Searching crystals of three elements for a given longitudinal speed of sound

The search covers 9 crystals of three elements. For each candidate, Quantum ESPRESSO 7.5 calculates the longitudinal speed of sound with PBEsol. The target is 4.6 km/s, with a tolerance of 0.1 km/s.

The table below gives the known volume per atom of each candidate. The values are taken from earlier calculations.

```
candidate,volume per atom (Å³)
B4PN3 (Pm),7.264
TiGaN2 (P4/mmm),9.566
GaIn3N4 (P-43m),14.317
Na2PtH6 (Fm-3m),10.556
TaNbN2 (P-6m2),10.427
K2MgF4 (I4/mmm),14.692
Na4SeS (P4/mmm),24.454
ZrTiO4 (I4_1/amd),12.186
InBN2 (I-42d),9.525
```

The choice of candidates is guided by earlier results for crystals of three elements. In these, the longitudinal speed of sound is mostly lower when the volume per atom is larger.

The first candidate is TaNbN2. Its longitudinal speed of sound comes out as 7.6 km/s.

The value is too high. GaIn3N4 is calculated next, because its volume per atom of 14.317 Å³ is larger. The result is 5.8 km/s.

The result lies above the target. The search moves to a larger volume per atom. The next candidate is K2MgF4, with 14.692 Å³. It yields 5.5 km/s.

This result is too high. The next candidate therefore has a larger volume per atom. It is Na4SeS, with a volume per atom of 24.454 Å³. Its result is 4.6 km/s.

The sought crystal has been found. No further candidates are checked.